## On the share of Te replaced by S required for a given formation energy of Sb4Te3Se3 (single layer)

At what share of Te replaced by S does the formation energy of Sb4Te3Se3 (single layer) reach −0.1162 eV/atom, to within 0.0080 eV/atom? This question is addressed here by calculations with LDA in GPAW. The set of settings at which calculations were possible is limited to 0, 16.7, 50, 83.3 and 100 %.

At 100 %, the initial run yields −0.2588 eV/atom. A value that is too low at an extreme setting leaves only one direction open. Accordingly, 83.3 % was examined next, and it gave −0.2259 eV/atom. A straight line through the preceding two runs meets the target at approximately 28 %. Since 16.7 % is the nearest setting available, the calculation is made there, giving −0.1186 eV/atom. This lies within the tolerance around the target of −0.1162 eV/atom, and the search ends after three runs.